**Setting biaxial strain in the (001) plane so that ScTaO4 (P2_1/c) has the wanted band gap**

This search concerns ScTaO4 (P2_1/c): which biaxial strain in the (001) plane gives a band gap of 3.80 eV, within 0.01 eV? Each run is a PBE calculation in ABINIT. We can only run the calculations at -3.6, -2.4, -1.2 and 0 %.

First setting: 0 %. Result: 3.71 eV. The value from the first run, made at the extreme setting, is too low. With only one direction left, we take -1.2 % next. The result is 3.80 eV. That result is close enough to the target of 3.80 eV, and we stop after two runs.